At what pressure does the maximum zone-centre phonon frequency without LO shift of CuO (rock salt) reach 391.9 cm⁻¹, to within 3.0 cm⁻¹? We answer this with PBEsol calculations in Quantum ESPRESSO. Since calculations could be done at 0, 4, 8, 12 and 16 GPa only, the question must be answered among these values.

At 0 GPa, the starting point, the result is 377.7 cm⁻¹. 4 GPa comes next, because the first run sat at an extreme of the range and fell short. It gives 393.6 cm⁻¹.

The result is therefore acceptable and no further runs are needed. If we interpolate between the runs, we find that precisely 391.9 cm⁻¹ corresponds to about 3.57 GPa.